### Finding the strain along [11-20] under uniaxial stress that gives RbAlSiO4 (P6_3) a target volume per atom

Here we search for the strain along [11-20] under uniaxial stress that brings the volume per atom of RbAlSiO4 (P6_3) to 15.54 Å³ within 0.03 Å³, using PBE in VASP. Keep in mind that runs are possible only at -3, -1.5, 0, +1.5 and +3 %.

We begin with 0 %, which gives 15.68 Å³. The value so far is too high. Since stretching a crystal usually gives it more volume, the next run uses −3 %, which gives 15.38 Å³. The linear estimate from the two latest results is about −1.4 %. The closest setting to that is −1.5 %, which gives 15.53 Å³. Since this lies within the tolerance, we stop here.